I want the biaxial strain in the (100) plane at which Hg5TeS4 (I-4m2) has a volume per atom of 27.974 Å³, to within 0.040 Å³. The runs are PBEsol calculations in Quantum ESPRESSO. The settings available to me are 0, +1, +2 and +3 %, and no others.

The first setting I try is 0 %. Result: 27.179 Å³.

The value so far is too low. Since stretching a crystal usually gives it more volume, I moved to +2 %, which gives 27.715 Å³.

Taking the last two points as a straight line puts the target at roughly +3.0 %, so I go to +3 %, the nearest setting. It gives 27.978 Å³.

The result matches the target of 27.974 Å³ closely enough, so I end the search.